At which pressure does the mean nearest-neighbour distance of Zn2GaAgO4 (P2/m) reach 2.001 Å, within 0.001 Å? Calculations with PBEsol in VASP 6.6.1 are used to find out. Runs can be performed at 0, 2, 4 and 6 GPa and at no other settings.

A first calculation at 0 GPa yields 2.008 Å.

It is established that pressure usually brings the atoms closer together. With the value so far too high, the search continues at 2 GPa. The result is 2.001 Å.

With the target at 2.001 Å, the result falls within the tolerance. The search therefore stops.